Which pressure gives SrTiO3 (cubic perovskite) the wanted lattice parameter a

At which pressure does the lattice parameter a of SrTiO3 (cubic perovskite) reach 3.821 Å, within 0.005 Å? PBEsol calculations in Quantum ESPRESSO 7.5 answer this. Only the settings 0, 4, 8, 12 and 16 GPa can be computed.

The search starts at 0 GPa, which gives 3.893 Å. The current value is too high, and pressure usually shortens the lattice parameters. This points to 4 GPa as the next setting. It gives 3.866 Å. By a linear estimate the target lies at about 10.7 GPa. The run at 12 GPa, the nearest setting, gives 3.819 Å. This is within the tolerance, so the search ends.